Which of the crystals of three elements has the wanted elastic constant C44

The task is to find, among 10 crystals of three elements, a crystal with an elastic constant C44 of 54 GPa, to within 4 GPa. Each candidate is calculated separately with PBEsol in VASP. Previous calculations provide the volume per atom of each candidate. The table lists them.

```
candidate         structure  volume per atom (Å³)
CsLuCl4                R-3m                29.436
MgHgSe2               P-6m2                26.415
Fe2Ni3Pt             P4/mmm                11.591
GaAl3As4              I-42m                22.884
BaTiO3     cubic perovskite                12.533
CsGeCl3                 R3m                29.499
B2SbAs                  R3m                15.793
RbBiSe2                R-3m                31.366
NiCu2Hg              P4/mmm                13.197
Cd2TeS                I-42d                29.131
```

For crystals of three elements, earlier results link a larger volume per atom to a lower elastic constant C44 in most cases. The choice of candidates follows this rule.

The first candidate is BaTiO3. Its elastic constant C44 comes out as 125 GPa.

The value is too high. GaAl3As4, with a larger volume per atom of 22.884 Å³, comes next and gives 52 GPa.

The search ends with this crystal, which meets the target after two runs.